Ti (P6/mmm): solving for the thickness of a film with (11-20) faces at a wanted work function

Question: at what thickness of a film with (11-20) faces does the work function of Ti (P6/mmm) reach 3.823 eV, within 0.030 eV? I answered this with PBE calculations in VASP. Only 4.6, 6.9, 9.1 and 11.4 Å can be run, and nothing in between.

Starting at 11.4 Å gives 4.364 eV. Too high at the extreme setting means the remaining settings are all on one side. The next run uses 9.1 Å and returns 4.328 eV. That step went the right way but not far enough, so next is 6.9 Å: 4.326 eV. Not far enough yet, so further along at 4.6 Å. Result: 3.833 eV. The target was 3.823 eV, and this result is within the tolerance, which ends the search.